Setting the pressure to match a wanted density for LiBr (rock salt)

The question here is at which pressure the density of LiBr (rock salt) reaches 4.78 g/cm³, within 0.07 g/cm³. We answer it with PBEsol calculations in ABINIT. You can choose from 0, 5, 10, 15 and 20 GPa. Other settings cannot be run.

Our first setting is 20 GPa, which gives 5.08 g/cm³. We know that pressure raises the density. With the current value too high, the workflow steps to 15 GPa and obtains 4.82 g/cm³. This is within the tolerance of the target, so the search stops here.